The biaxial strain in the (100) plane is sought at which the minimum direct gap of Al3Ga2As3P2 (Imm2) comes to 1.371 eV, within 0.001 eV. The minimum direct gap is calculated with PBE in VASP. Given: calculations can be carried out at -3, -2, -1 and 0 % and at no intermediate or further setting.

First run, at 0 %: 1.373 eV. Since the first run already sat at an end of the range and came out too high, every remaining candidate lies on one side of it. Next: -1 %. Result: 1.371 eV. This is close enough to the target, and the search ends here after two runs.